The maximum zone-centre phonon frequency without LO shift of 12 crystals of the WC type is calculated one by one with PBEsol (VASP) until one reaches 606.27 cm⁻¹ within 10.00 cm⁻¹.

Mean atomic mass of each candidate, already known:

```
candidate  mean atomic mass (u)
AlCo                      42.96
TiCu                      55.71
YSc                       66.93
AgSb                     114.81
TiAl                      37.42
YTe                      108.25
TaP                      105.96
ZrTe                     109.41
CoRh                      80.92
ZrHf                     134.86
VN                        32.47
RuMo                      98.51
```

Guide for the search: in earlier results for crystals of the WC type, maximum zone-centre phonon frequency without LO shift mostly falls as mean atomic mass rises, a higher mean atomic mass going with a lower maximum zone-centre phonon frequency without LO shift. Began with TiCu, which gives 250.59 cm⁻¹. This is too low, so the next candidate has a lower mean atomic mass: VN, with 32.47 u. It gives 608.64 cm⁻¹. This is the crystal sought. Search closed.